Goal: find among 15 crystals of space group Pm-3m a crystal whose entropy at 298 K is 16.3 J/(K·mol of atoms), within 1.0 J/(K·mol of atoms). Each candidate was calculated separately with PBEsol in VASP.

The table below lists the mean nearest-neighbour distance of each candidate, taken from earlier calculations.

```
candidate  mean nearest-neighbour distance (Å)
Zr3InN4                                  2.299
Zr3TiC4                                  2.297
Ba4Se3S                                  3.249
Hf3NbC4                                  2.281
YSc3Sb4                                  2.949
Y3PbC                                    2.629
Ba3SrS4                                  3.128
TiNb3H8                                  1.917
Pb4SeS3                                  2.981
Y4PS3                                    2.747
Cd3PbF8                                  2.371
Mg8SiPb3                                 2.845
Sc3HfN4                                  2.234
Li3BrO                                   2.132
HfTa3C4                                  2.238
```

For crystals of space group Pm-3m, earlier results indicated that the entropy at 298 K is mostly higher where the mean nearest-neighbour distance is larger. The choice was guided by this.

First calculated was YSc3Sb4, with an entropy at 298 K of 36.4 J/(K·mol of atoms).

Since the result was too high, we chose Sc3HfN4, with a smaller mean nearest-neighbour distance (2.234 Å). Its result was 15.8 J/(K·mol of atoms).

That matched the target of 16.3 J/(K·mol of atoms), and no further crystals were checked.